### Finding the biaxial strain in the (001) plane that gives WMoSi4 (P2) a chosen density

What biaxial strain in the (001) plane gives WMoSi4 (P2) a density of 7.772 g/cm³, within 0.020 g/cm³? PET-OMat-S calculations in UPET 0.3.1 provide the answer. The choice is limited to -1, 0, +1 and +2 %, since runs are possible only there.

A first run at 0 % yields 7.999 g/cm³.

The value so far is too high. Since stretching a crystal usually lowers its density, the next setting is +2 %, which gives 7.770 g/cm³.

This meets the target of 7.772 g/cm³ within the tolerance after two runs.